The target is a transverse speed of sound of 1.58 km/s, within 0.10 km/s. There are 9 crystals of space group I-4m2 to choose from. Candidates are calculated one by one, using PET-OMAD-S+D3(BJ) in UPET.

For each candidate, the mean nearest-neighbour distance has already been calculated. The values are collected below.

| candidate | mean nearest-neighbour distance (Å) |
|---|---|
| LuScV2O8 | 1.78 |
| YSc2InN4 | 2.22 |
| AlGa2Sb3 | 2.62 |
| MgZn3Cd4Te8 | 2.66 |
| AlGa2N3 | 1.91 |
| Mg3ZnCd4Te8 | 2.71 |
| Al2GaSb2As | 2.54 |
| Al2BSbAs2 | 2.33 |
| Ga4InP5 | 2.36 |

Earlier results for crystals of space group I-4m2 show a trend. Those with a larger mean nearest-neighbour distance mostly have a lower transverse speed of sound. This guides the choice.

The first candidate is Al2BSbAs2. Its transverse speed of sound comes out at 2.87 km/s. The value is too high. The next crystal, Mg3ZnCd4Te8, has a larger mean nearest-neighbour distance: 2.71 Å. It gives 1.53 km/s. This crystal meets the target of 1.58 km/s. The search is complete.